For CuSbS2 (Pnma), I look for the biaxial strain in the (100) plane that brings the volume per atom to 19.336 Å³, with a tolerance of 0.070 Å³. Each run is a PBEsol calculation in the unnamed code. The settings at which I am able to carry out runs are -2.4, -1.2, 0, +1.2 and +2.4 %.

I begin at 0 %, which gives 19.997 Å³.

My result is too high at this point. Since stretching a crystal usually gives it more volume, the next setting should be −2.4 %. It gives 19.363 Å³.

With this I have reached 19.336 Å³ within the tolerance, after two runs in all.